**Matching a target effective electron mass within a set of crystals that contain silicon**

To find a crystal with an effective electron mass of 0.41 mₑ (tolerance 0.01 mₑ) among 9 crystals that contain silicon, we calculated candidates individually with LDA in VASP 6.6.1. Below, the candidates are listed together with their band gap, taken from earlier calculations.

\begin{tabular}{lrr}
\hline
candidate & structure & band gap (eV) \\
\hline
SiO2 & rutile & 5.7 \\
Si5Ge2SnC4 & R3 & 0.4 \\
SiGeSn2N4 & Pmc2\_1 & 0.6 \\
ScInSi2O7 & C2 & 3.7 \\
Hf3Si3N8 & P-6 & 2.4 \\
Si3SnO8 & R3m & 3.2 \\
Mg6SiTe2C & Fm-3m & 0.7 \\
HfSiN2O & Cc & 3.6 \\
CaMgSi2O6 & C2/c & 5.2 \\
\hline
\end{tabular}

Guided by earlier results for crystals that contain silicon, candidates were chosen on the basis that a larger band gap mostly goes with a larger effective electron mass among them.

The first candidate, Si3SnO8, gives an effective electron mass of 0.78 mₑ.

Being too high, the value calls for a smaller band gap. For SiGeSn2N4, with 0.6 eV, the result is 0.29 mₑ.

From the last two results, a straight line meets the target at a band gap of roughly 1.2 eV. Among those left, Mg6SiTe2C is nearest with 0.7 eV, and its result is 0.31 mₑ.

The result falls short of the target. Moving to a larger band gap, we calculated Hf3Si3N8 (2.4 eV) and obtained 0.46 mₑ.

With the results in hand and the search rule applied, the wanted crystal is expected to have a band gap between 0.7 eV and 2.4 eV. Among the candidates not yet tried, none lies in that range, and the search therefore ends here. The closest value was found for Hf3Si3N8, namely 0.46 mₑ.